# Tuning the volume per atom of ScAl5N6 (R3) by biaxial strain in the (11-20) plane

To pin down the biaxial strain in the (11-20) plane at which ScAl5N6 (R3) had a volume per atom of 11.128 Å³, within 0.020 Å³, a series of PET-OMAD-S runs was made in UPET 0.3.1. Only a fixed set of settings was available for the simulations: 0, +1, +2 and +3 %.

The initial run was made at +2 % and gave 11.257 Å³. With the current value too high, the search drew on a basic fact: stretching a crystal usually gives it more volume. Following it, the next run was made at +1 % and gave 11.122 Å³.

This matched 11.128 Å³ closely enough, and the search was complete. Interpolated from the runs, the setting for exactly 11.128 Å³ came out at about +1.04 %.